# Search over strain along [110] under uniaxial stress for a target band gap in SiO2 (rutile)

The search described below seeks the strain along [110] under uniaxial stress at which SiO2 (rutile) has a band gap of 5.121 eV, within 0.020 eV, with every run done with PBEsol in the unnamed plane-wave code. Runs are available at -1.2, 0, +1.2 and +2.4 % and at no other settings, which means the setting in question can only be one of these.

At 0 %, the first value obtained is 5.354 eV. Being too high, this value calls for a second run to settle the direction, made at -1.2 % and giving 5.455 eV. A linear estimate from the last two results places the target near +2.8 %. The closest setting available is +2.4 %, where the value is 5.133 eV. That is close enough to 5.121 eV to fall within the tolerance, and no further runs were needed.

The following table gathers these runs, ordered as they were performed.

```
strain (%)  band gap (eV)
0                   5.354
-1.2                5.455
2.4                 5.133
```